Which of 9 crystals of three elements has a maximum zone-centre phonon frequency without LO shift of 519.80 cm⁻¹, within 10.00 cm⁻¹? The search answers this by calculating one candidate at a time with revPBE in VASP 6.6.1. For each candidate, the volume per atom is already known from previous calculations. The table collects these values.

```
candidate         structure  volume per atom (Å³)
Si2Ge3Sn              I-4m2                  25.0
AgNbO3     cubic perovskite                  12.9
KZnP               P6_3/mmc                  26.0
Al2SbAs               P-4m2                  27.2
KNbO3      cubic perovskite                  13.3
Li4BrCl3               Cmmm                  19.1
TaCo2Ir              P4/mmm                  13.3
GaAl3N4               Pm-3m                   8.9
TaCo2Rh              P4/mmm                  13.2
```

Among crystals of three elements, a larger volume per atom mostly goes with a lower maximum zone-centre phonon frequency without LO shift. The search uses this to pick candidates. The first candidate is Al2SbAs. Its maximum zone-centre phonon frequency without LO shift comes out as 344.40 cm⁻¹. Too low a value calls for a smaller volume per atom. The next candidate is Li4BrCl3, at 19.1 Å³. The result is 378.22 cm⁻¹. This is below the target. The next crystal is AgNbO3, whose volume per atom of 12.9 Å³ is smaller. It gives 452.93 cm⁻¹. This result is too low. A crystal with a smaller volume per atom is therefore next. This is GaAl3N4, with a volume per atom of 8.9 Å³. It gives 653.15 cm⁻¹. The search ends without a match. The results so far place the wanted volume per atom between 8.9 Å³ and 12.9 Å³. None of the untried candidates has a volume per atom in that range. The closest result is that of AgNbO3, at 452.93 cm⁻¹. The search used four runs in total.